The question here: at what pressure does the density of TaW2Mo2C5 (P3m1) reach 12.44 g/cm³, within 0.01 g/cm³? We answer it with PET-OMat-S calculations in UPET. In this set of calculations, runs are possible at 0, 1.5, 3, 4.5 and 6 GPa and nowhere in between.

A first run at 4.5 GPa comes out at 12.59 g/cm³. We are too high at the moment. Recall that pressure raises the density. Following that, we try 3 GPa next, which gives 12.54 g/cm³. The last two runs, joined by a straight line, point to roughly 0.0 GPa. We take 0 GPa, the nearest option, which gives 12.43 g/cm³. That meets the target, so we stop after three runs.